Which of 10 crystals that contain oxygen has a density of 4.68 g/cm³, within 0.10 g/cm³? To find out, we calculate the density with SevenNet-0 in SevenNet, one candidate at a time. What we already know is the mean atomic mass of each crystal:

| candidate | mean atomic mass (u) |
|---|---|
| Sb4TeSO4 (Cmmm) | 71 |
| MgGe2O5 (Cmcm) | 31 |
| SrCaTa2O6 (P4/mmm) | 59 |
| Os2Bi2O7 (Fd-3m) | 83 |
| Ca4HfO6 (R-3c) | 40 |
| GeO2 (P6_3/mmc) | 35 |
| SnPbTeO2 (I4mm) | 97 |
| Sr2CuWO6 (I4/m) | 52 |
| ZnCd4O5 (R-3m) | 60 |
| TiO (P-62m) | 32 |

Among crystals that contain oxygen, a higher mean atomic mass has mostly gone together with a higher density in earlier results. That helps decide which candidate to try.

The first candidate is TiO, with a density of 5.02 g/cm³. The result is above the target, so we turn to a crystal with a lower mean atomic mass, namely MgGe2O5 (31 u), which gives 4.70 g/cm³. That settles it: this crystal is the one we were after.